Here we search for the pressure that gives BN (wurtzite) a volume per atom of 5.91 Å³, to within 0.01 Å³. The calculations are done with PW91, using ABINIT. The settings available to us are limited to 0, 3, 6 and 9 GPa, so the search has to stay within these values.

The first run, at 6 GPa, gives 5.86 Å³. At this point the result is too low. Here a basic fact helps us: pressure lowers the volume per atom. Following it, we choose 3 GPa for the next run and obtain 5.91 Å³. We have reached 5.91 Å³ within the tolerance, and the search ends here.